Calculations with PBEsol in VASP 6.6.1 are used to find the biaxial strain in the (001) plane at which the strain normal to the plane of GaInP2 (P-4m2) equals 1.56 % to within 0.20 %. Within this work, runs are possible at -2, -1, +1 and +2 % and at no other settings.

With -2 % as the first setting, the result is 1.96 %. It is known that a crystal that is stretched in a plane usually gets thinner across it. With the present value too high, the next run therefore uses -1 %, which yields 0.99 %. Neither of the adjacent settings -2 % and -1 % meets the tolerance, although the target of 1.56 % lies between their results. The closest result belongs to -2 %, with 1.96 %. A linear estimate between the two puts the crossing at roughly -1.6 %.